Our question concerns Te (P3_121): which strain along [0001] under uniaxial stress yields a minimum direct gap of 1.15 eV within 0.01 eV? We proceed by running HSE06 calculations in VASP. Calculations are available only at -1, -0.5, 0, +0.5 and +1 %, so the answer has to be one of these settings.

Starting at 0 %, we find 1.03 eV. The result lies below the target, and the direction is not yet known, so we add a run at +1 %. It gives 0.93 eV. Drawing a straight line through the last two results, we expect the target near −1.20 %. We therefore run at −1 %, the closest available setting, and obtain 1.16 eV. We stop here, since 1.16 eV at −1 % lies within the tolerance. This took three runs.